We seek the share of Ni replaced by Pd at which the shear modulus of CoNi3Si2Ge2 (Pm) comes to 24 GPa, within 2 GPa. Each run is a calculation with SevenNet-0 in SevenNet. Only the settings 0, 33.3, 66.7 and 100 % can be computed.

At 33.3 %, the calculation yields 33 GPa. The first result is too high. A second run at 0 % is needed to see the trend, and it gives 35 GPa. This moved the result further from the target. The opposite side is tried next, at 66.7 %, with a result of 29 GPa. A further step in the same direction is needed. The run at 100 % gives 20 GPa. The search therefore finds no suitable setting. The target of 24 GPa lies between the results of the adjacent settings 66.7 % and 100 %. Both lie outside the tolerance. The closer one is 100 %, which yields 20 GPa. Interpolating linearly between the two gives about 85 %.